Using PBEsol in VASP 6.6.1, the mean nearest-neighbour distance is calculated for one candidate after another, in order to find which of 14 crystals of space group P2 reaches 1.793 Å within 0.030 Å. The mean atomic mass is known for every candidate and is given in the following table.

```
candidate     mean atomic mass (u)
HfTiNb2Si8                    53.1
LaYTa2O8                      59.8
Zn2Cd2TeSe2S                  84.1
Zn2PBr                        60.4
HfTiNbMoO8                    45.3
Cu4SeSO2                      49.7
LaLuTaNbO8                    59.6
SiGeSnPbO8                    46.2
YTaNbInO8                     50.5
Ta3Mo3C4N2                    75.6
MgCuW2O8                      48.6
ZrTaWSi6                      69.4
Si3GeO8                       23.7
YScTa2O8                      52.0
```

Since earlier results for crystals of space group P2 show that a higher mean atomic mass mostly accompanies a larger mean nearest-neighbour distance, this relation serves as a guide in choosing among the candidates.

The search begins with LaYTa2O8. Its mean nearest-neighbour distance is calculated to be 1.992 Å. Since the value is too high, a candidate with a lower mean atomic mass is chosen, namely MgCuW2O8 (48.6 u). The calculation gives 1.883 Å. A straight line through the last two results puts the target at a mean atomic mass of about 39.4 u. Of the crystals left, HfTiNbMoO8 comes nearest, with 45.3 u. It gives 1.975 Å. The value for HfTiNbMoO8 departs from the target, contrary to expectation from the mean atomic mass. Other factors evidently play a part. The search proceeds. As the value exceeds the target, the next candidate should have a lower mean atomic mass. This is Si3GeO8, at 23.7 u, which gives 1.776 Å. As this agrees with the target value of 1.793 Å within the tolerance, this crystal is the one sought.